We now seek, among 11 sheets that contain tin, a crystal with an energy above the bulk of 0.45 J/m², allowing 0.01 J/m². The energy above the bulk is obtained with r2SCAN+D3(BJ) in VASP 6.6.1 for one candidate after another. We begin from the mean nearest-neighbour distance of the candidates, available from earlier calculations and listed below.

| candidate | form | mean nearest-neighbour distance (Å) |
|---|---|---|
| ZrSnSe4 | single layer | 2.6900 |
| HfSn2SeS5 | 2 layers | 2.5617 |
| TaSnS4 | single layer | 2.4876 |
| TaSnSe2S2 | 2 layers | 2.5228 |
| TiTaSnS6 | single layer | 2.4257 |
| HfSnTe2Se2 | 2 layers | 2.7343 |
| ZnSn5O6 | 2 layers | 2.1245 |
| SnF4 | 4 layers | 1.9521 |
| ZrTi2Sn2Se10 | single layer | 2.6096 |
| ZrSnTe4 | single layer | 2.9161 |
| PtSn2Se5S | single layer | 2.5036 |

Within sheets that contain tin, earlier results show a larger mean nearest-neighbour distance mostly paired with a lower energy above the bulk, and this is what guides the choice here.

The first candidate is PtSn2Se5S, whose energy above the bulk comes out as 0.30 J/m². The result lies below the target. We therefore turn to a crystal with a smaller mean nearest-neighbour distance, namely ZnSn5O6 (2.1245 Å), and obtain 0.45 J/m². Since the result is within the tolerance, the search has found its crystal.